This search aims to find the strain along [110] under uniaxial stress at which TiTaNbC3 (I4mm) attains a density of 9.06 g/cm³, to within 0.01 g/cm³, using MACE-MPA-0 calculations in MACE. Because the runs could be performed only at -1, -0.5, 0, +0.5 and +1 %, the search for the wanted value is restricted to these settings.

At +1 %, the initial run gives 9.00 g/cm³. The value so far was too low. Because stretching a crystal usually lowers its density, the next run used +0.5 %, which gave 9.03 g/cm³. Following a linear estimate of about 0.00 % from the last two runs, we take the closest available setting, 0 %, which gives 9.06 g/cm³. That is close enough to the target of 9.06 g/cm³, and the search is complete after three runs.